The aim is to find the share of Sc replaced by Li at which ScPd (CsCl type) has a mean nearest-neighbour distance of 2.51 Å, within 0.01 Å. The runs were made with LDA in ABINIT. Runs are possible at 0, 25, 50, 75 and 100 %, and not at any setting in between.

Starting at 50 %, the calculation gives 2.69 Å.

The value is too high, but one run alone does not show the direction. A run at 75 % follows and gives 2.59 Å.

Following a straight line through the last two runs, the target lies near 95 %. The next run uses 100 %, the nearest setting, and gives 2.51 Å.

At 100 %, the value of 2.51 Å meets the target of 2.51 Å, after three runs.